A search among crystals of two elements for a given longitudinal speed of sound

We look for a crystal among 13 crystals of two elements whose longitudinal speed of sound is 4.676 km/s, to within 0.100 km/s. Each candidate is calculated in turn with PET-OMat-S, using UPET 0.3.1.

The following table lists the mean nearest-neighbour distance of each candidate, taken from earlier calculations.

```json
[
  {"candidate": "Ta2Ir", "structure": "I4/mcm", "mean nearest-neighbour distance (Å)": 2.6966},
  {"candidate": "SrTe", "structure": "rock salt", "mean nearest-neighbour distance (Å)": 3.3630},
  {"candidate": "Co3Ni", "structure": "Cu3Au type", "mean nearest-neighbour distance (Å)": 2.4829},
  {"candidate": "NiMo3", "structure": "Cu3Au type", "mean nearest-neighbour distance (Å)": 2.7344},
  {"candidate": "LuRu", "structure": "CsCl type", "mean nearest-neighbour distance (Å)": 2.8832},
  {"candidate": "GaCu7", "structure": "Fm-3m", "mean nearest-neighbour distance (Å)": 2.5826},
  {"candidate": "ScCd", "structure": "CsCl type", "mean nearest-neighbour distance (Å)": 3.0704},
  {"candidate": "Cu3Ge", "structure": "Cu3Au type", "mean nearest-neighbour distance (Å)": 2.6248},
  {"candidate": "K4Bi3", "structure": "Cmcm", "mean nearest-neighbour distance (Å)": 3.4336},
  {"candidate": "SnO", "structure": "rock salt", "mean nearest-neighbour distance (Å)": 2.5596},
  {"candidate": "NiHg2", "structure": "P4/mmm", "mean nearest-neighbour distance (Å)": 2.7139},
  {"candidate": "MnFe2", "structure": "Fmmm", "mean nearest-neighbour distance (Å)": 2.4380},
  {"candidate": "NiIr", "structure": "P-3m1", "mean nearest-neighbour distance (Å)": 2.5384}
]
```

Earlier results for crystals of two elements show that those with a larger mean nearest-neighbour distance mostly have a lower longitudinal speed of sound. This guides the choice of the next candidate. Starting with ScCd, we obtain a longitudinal speed of sound of 4.308 km/s. This is too low, so a crystal with a smaller mean nearest-neighbour distance is next: LuRu, whose mean nearest-neighbour distance is 2.8832 Å. It gives 3.833 km/s. For LuRu the value moved the wrong way, which shows that the mean nearest-neighbour distance is not the only factor. The search continues from here. Since the value is too low, the next candidate is Cu3Ge, with a smaller mean nearest-neighbour distance of 2.6248 Å. Its result is 4.208 km/s. The result lies below the target. We therefore move to a smaller mean nearest-neighbour distance and calculate Co3Ni (2.4829 Å), which yields 5.818 km/s. Following a straight line through the last two results, the target should lie near a mean nearest-neighbour distance of 2.5836 Å. The closest remaining candidate, GaCu7 at 2.5826 Å, gives 4.699 km/s. This crystal is the one sought, and the search ends with five runs in total.